For SrAl4 (I4/mmm), the biaxial strain in the (100) plane giving a volume per atom of 21.46 Å³, within 0.03 Å³, is located through LDA calculations in SIESTA. Runs are possible only at -0.8, 0, +0.8 and +1.6 %.

The search begins at 0 %, with a result of 21.12 Å³. Stretching a crystal usually gives it more volume. As the value is too low, +1.6 % is the next setting to try. It gives 21.48 Å³. The result lies within the tolerance, and no further runs are needed. An interpolation between runs puts the exact value of 21.46 Å³ near +1.511 %.